# Finding the biaxial strain in the (001) plane that gives CrMoO6 (P2_1/m) the wanted volume per atom

Task: find the biaxial strain in the (001) plane at which the volume per atom of CrMoO6 (P2_1/m) reaches 12.241 Å³, within 0.005 Å³. We answer this with rev-vdW-DF2 calculations in VASP. Only the settings -2.25, -1.5, -0.75 and 0 % can be used for the runs.

The first run is at 0 %. It gives 12.323 Å³. The current value is too high. Because stretching a crystal usually gives it more volume, the next setting is −1.5 %. This run gives 12.239 Å³. That meets the target of 12.241 Å³. No more runs are needed.